The density of Al5Ga5As2C6 (P3m1) depends on the biaxial strain in the (0001) plane. We look for the biaxial strain in the (0001) plane that gives 4.57 g/cm³, within 0.01 g/cm³. For this we run PBEsol calculations in GPAW. The runs are limited to -0.5, 0, +0.5 and +1 %.

The first run is at 0 %. It gives 4.60 g/cm³. So far the result is too high. Since stretching a crystal usually lowers its density, we move to +1 %. The result is 4.53 g/cm³. By a straight line through the last two points, the target lies at about +0.43 %. We run at +0.5 %, the nearest setting. This gives 4.57 g/cm³. The tolerance is met. The search took three runs in total.